The goal is an electron affinity of 1.48 eV for LiCl (rock salt), with a tolerance of 0.01 eV, and the setting we vary is the thickness of a film with (110) faces. Each run is a PBEsol calculation in GPAW 26.7.0. We can only run the calculation at a fixed set of settings, namely 5.4, 9, 12.6 and 16.1 Å.

Starting at 12.6 Å, the result is 1.50 eV. That's over the target, and a single run doesn't show the direction. So we try 5.4 Å, and that gives 1.68 eV. That step went the wrong way, so we go to the other side, to 16.1 Å. It gives 1.48 eV. That meets the target of 1.48 eV within the tolerance. The search took three runs in total.